Search over biaxial strain in the (0001) plane for a target density in Hg3TeSeS (P3m1)

Task for Hg3TeSeS (P3m1): tune the biaxial strain in the (0001) plane until the density hits 7.467 g/cm³, within 0.010 g/cm³. All runs use PBE in VASP. The only settings we can calculate are -0.8, 0, +0.8 and +1.6 %.

Starting point 0 %. Result: 7.388 g/cm³.

The current value is too low. Because stretching a crystal usually lowers its density, the search continues with -0.8 % and gets 7.462 g/cm³. The value is close enough to 7.467 g/cm³, so the search closes after two runs.